At which biaxial strain in its plane does GeSe (single layer) reach a minimum direct gap of 1.09 eV, to within 0.01 eV? This is settled by PBE calculations run in FLEUR. We can run at -3, -1.5, 0, +1.5 and +3 %, with nothing in between.

The search starts at 0 %, which gives 1.12 eV. That is too high, and one run does not show which way to move, so a second run goes at +3 %. It gives 1.32 eV. That step went the wrong way, so the next run is on the other side, at -3 %. It gives 0.96 eV. Drawing a straight line through the two latest results puts the target at about -0.8 %, so -1.5 % is used as the nearest available setting. Result: 1.10 eV. This meets the tolerance. Search finished.